The task was to find, by calculation with PBE in CP2K 2026.2, the strain along [110] under uniaxial stress at which CrWN (P4/nmm) has a density of 13.00 g/cm³ within 0.01 g/cm³. Keep in mind that we can run it at -1, 0, +1 and +2 %, and at no other setting.

The first setting tried was 0 %, and it gave 12.94 g/cm³. The value so far is too low. Since stretching a crystal usually lowers its density, the next setting belongs on the side that corrects this, so I tried −1 %, which gives 13.01 g/cm³. This result is close enough to 13.00 g/cm³, so no further runs are needed. The search took two runs in total. Interpolating between the runs, exactly 13.00 g/cm³ would be reached at about −0.86 %.